The biaxial strain in the (001) plane at which the maximum zone-centre phonon frequency without LO shift of Si2GeSn (Pmm2) equals 435.21 cm⁻¹ within 1.00 cm⁻¹ is sought. Calculations are carried out with PET-MAD-S 1.6 in UPET. Runs are restricted to the settings 0, +1, +2 and +3 %.

The first run is made at 0 % and gives 453.47 cm⁻¹. Because the first run was placed at the end of the available range and its value was too high, the search is restricted to the settings on one side. The next run uses +1 %, and 444.73 cm⁻¹ is obtained.

A straight line through the last two runs reaches the target at about +2.1 %. The nearest available setting, +2 %, is used next and gives 435.80 cm⁻¹. This result is accepted as within the tolerance, and the search is concluded.